# Finding the biaxial strain in the (001) plane that gives W3MoO12 (P4) a target volume per atom

We search for the biaxial strain in the (001) plane that brings the volume per atom of W3MoO12 (P4) to 13.212 Å³ within 0.040 Å³, using PBEsol in VASP 6.6.1. Runs are available at -2, -1, 0, +1 and +2 % and at no other setting.

The first run, at 0 %, gives 13.522 Å³. The value so far is too high. Since stretching a crystal usually gives it more volume, the search moves to -2 %, which gives 13.084 Å³. A straight line through the last two runs reaches the target at about -1.4 %. The nearest available setting, -1 %, gives 13.299 Å³. The search ends without a suitable setting. The target of 13.212 Å³ lies between the results for -2 % and -1 %, which are neighbours, but neither falls within the tolerance. The closest is -1 %, with 13.299 Å³, and a straight line between the two results reaches the target at about -1.4 %.